Question: which of 14 crystals that contain gallium has a formation energy of -0.5799 eV/atom, within 0.0800 eV/atom? We calculate the formation energy one candidate at a time, using PBEsol in SIESTA 5.4.2. The mean atomic mass is already known for every candidate. It is listed below.

\begin{tabular}{lrr}
\hline
candidate & structure & mean atomic mass (u) \\
\hline
Li2AlGaTe4 & Pc & 77.62 \\
NaGaS2 & I4/mcm & 39.21 \\
Sr2TaGaO6 & P4/mcc & 52.19 \\
Ga4InAs2P3 & Cm & 63.65 \\
GaAgSeS & I2\_12\_12\_1 & 72.16 \\
Ga2Se3 & Cc & 75.27 \\
AlGaInAs3 & C222\_1 & 72.72 \\
Ga6P5N & C222 & 48.93 \\
Ga3B2As5 & R3m & 60.54 \\
Y2GaInN4 & I-4m2 & 52.30 \\
Li4GaIn2Sb & R-3m & 56.11 \\
AlGaO3 & cubic perovskite & 28.94 \\
AlGa2InO6 & P-3m1 & 37.72 \\
Ga2SbAs & P3m1 & 84.03 \\
\hline
\end{tabular}

Among crystals that contain gallium, a higher mean atomic mass mostly goes with a higher formation energy. This comes from earlier results. It helps us pick the next candidate. The search begins with AlGaO3, which gives -1.6832 eV/atom. The value falls short. Sr2TaGaO6 has a higher mean atomic mass, namely 52.19 u. We calculate it and get -2.9701 eV/atom. Sr2TaGaO6 went the wrong way. The mean atomic mass alone does not decide the outcome. Since the value is too low, we look for a higher mean atomic mass. Ga2SbAs has 84.03 u. It gives -0.1826 eV/atom. A straight line through the last two results puts the target at a mean atomic mass of about 79.49 u. Of the remaining candidates, Li2AlGaTe4 comes nearest (77.62 u). It gives -0.6182 eV/atom. The result is close enough to the target. So this crystal is the one we wanted.